Calculations with PET-OMat-S in UPET 0.3.1 were used to find which of 11 crystals that contain palladium has a longitudinal speed of sound of 3.9 km/s, within 0.1 km/s. We calculated one candidate at a time.

The candidates and their known mean atomic mass are listed below.

| candidate | structure | mean atomic mass (u) |
|---|---|---|
| Fe2Pd | Fmmm | 72.70 |
| MnFeNi5Pd | Pmm2 | 63.83 |
| CuPd2Sb | P3m1 | 99.54 |
| Ni3PdSi3Ge | Pm | 54.92 |
| Fe2Co7Pd | P3m1 | 63.06 |
| LaFePdGe2 | F222 | 89.29 |
| CoNi4Pd5 | P-6m2 | 82.58 |
| Mn3Pd | P-6m2 | 67.81 |
| CoCuAu2Pd2 | Pm | 121.54 |
| In2Ni3Pd3Sb2 | Pmm2 | 96.85 |
| Mn6FePd | Pm-3 | 61.49 |

The search is guided by a trend seen in earlier results for crystals that contain palladium. In these, a higher mean atomic mass is mostly accompanied by a lower longitudinal speed of sound. The first candidate was Fe2Pd, with a longitudinal speed of sound of 4.4 km/s. To lower the result, the next candidate needed a higher mean atomic mass. LaFePdGe2, with 89.29 u, gave 4.2 km/s. A linear estimate based on the last two results points to a mean atomic mass of about 114.18 u. The next candidate was therefore CoCuAu2Pd2, at 121.54 u, which gave 3.9 km/s. It is therefore the crystal that was looked for. The search required three runs.